The aim was to find the biaxial strain in the (0001) plane for which the minimum direct gap of GaAlN2 (P3m1) equals 3.912 eV within 0.008 eV. All runs used HSE06@PBE in GPAW. Prior to these calculations, the geometries were relaxed with PBE. Calculations are available only at the following settings: -0.5, 0, +0.5 and +1 %.

The search started at 0 % with a result of 3.971 eV. As the result lies above the target and a single run does not indicate which way to proceed, we tried −0.5 %, which gives 4.008 eV. Drawing a straight line through the two most recent runs gives an estimate of about +0.80 %. The nearest setting available is +1 %, which yields 3.888 eV. A straight line through the last two runs reaches the target at about +0.70 %. The nearest available setting, +0.5 %, gives 3.928 eV. Between the neighbouring settings +0.5 % and +1 %, the computed values enclose the target of 3.912 eV, yet both lie outside the tolerance. The best available result is therefore that of +0.5 %, 3.928 eV. On linear interpolation, the target would be reached at approximately +0.70 %.